The question here is which of 11 crystals that contain scandium has a band gap of 1.707 eV, to within 0.080 eV. I calculated the band gap of the candidates one after another with r2SCAN, using VASP.

Earlier calculations provide the volume per atom for each of the candidates. These values are collected in the table below.

```
candidate            volume per atom (Å³)
YSc5N6 (P2/m)                      12.010
Sc3Al2GaN6 (Amm2)                  11.868
Y3Sc2Al3N8 (Cm)                    12.413
Sc2Al3InN6 (C2/m)                  10.290
Sc3AlN (Pm-3m)                     17.179
ScTaRu2Si2 (Pmn2_1)                15.209
YScInN3 (P3m1)                     12.909
YSc2AlN4 (Pmm2)                    11.645
ScP2S4Br (P4/mmm)                  23.424
ScTaInAs (Pmmn)                    20.958
NaScHfTiO6 (F-43m)                 12.080
```

Within crystals that contain scandium, earlier calculations show that the band gap mostly moves against the volume per atom, such that a larger volume per atom means a smaller band gap. The search followed this trend.

My first calculation was for Sc3Al2GaN6, giving 1.981 eV.

The result lies above the target, which calls for a larger volume per atom. I took YScInN3, at 12.909 Å³, and its calculation gave 1.557 eV.

A straight line through the last two results puts the target at a volume per atom of about 12.541 Å³. Of the remaining candidates, Y3Sc2Al3N8 comes closest, at 12.413 Å³, and it gave 1.681 eV.

With this result inside the tolerance, I identified this crystal as the one sought.